## Setting the minimum direct gap of HfSiC2 (P6_3mc) by pressure

At what pressure does the minimum direct gap of HfSiC2 (P6_3mc) reach 0.98 eV, within 0.01 eV? We answer this with LDA calculations in FLEUR. The geometries used here come from an earlier relaxation with PBEsol. Calculations can only be run at the following settings: 0, 2.5, 5, 7.5 and 10 GPa.

The first run, at 0 GPa, gives 1.01 eV. Starting from an extreme setting gave a value above the target. That leaves only the settings on one side, and 5 GPa comes next, at 0.96 eV. The last two points, joined by a straight line, meet the target at about 3.0 GPa. We used 2.5 GPa, the nearest setting, which gives 0.98 eV. That meets the tolerance, and the search finishes after three runs.